## Tuning the volume per atom of SnBiSbSe4 (R3m) by strain along [0001] under uniaxial stress

Calculations with PBEsol, run in VASP 6.6.1, were set up to find the strain along [0001] under uniaxial stress at which the volume per atom of SnBiSbSe4 (R3m) reached 25.899 Å³, give or take 0.006 Å³. Only a fixed set of settings was available for the simulations: -2, -1, 0 and +1 %.

The search began at 0 %, which gave 25.881 Å³.

With the current value too low, the search drew on a basic fact: stretching a crystal usually gives it more volume. Following it, the next run was made at +1 % and gave 25.911 Å³.

The search ended without a match. Between 0 % and +1 %, adjacent in the list of settings, the result passed through 25.899 Å³, but neither run was close enough. The nearer result belonged to +1 %, at 25.911 Å³. Drawing a straight line between the two suggested the target would be reached at roughly +0.6 %.